### Choosing the share of Al replaced by Ga that gives SrAlGe (P-6m2) a target density

The share of Al replaced by Ga is varied until the density of SrAlGe (P-6m2) lies within 0.050 g/cm³ of 4.493 g/cm³. The density is obtained with SevenNet-l3i5 in SevenNet 0.13.0. Only the settings 0, 25, 50, 75 and 100 % are available for calculation.

A first calculation at 75 % gives 4.732 g/cm³. The value lies too high. To find which way to go, the next run is at 100 %, and it gives 4.976 g/cm³.

The last two runs, joined by a straight line, point to about 51 %. The closest available setting, 50 %, gives 4.493 g/cm³. This is within the tolerance. The search is complete.

Every run described above appears in the table below, listed in the order it was made.

```
share replaced (%)  density (g/cm³)
75                            4.732
100                           4.976
50                            4.493
```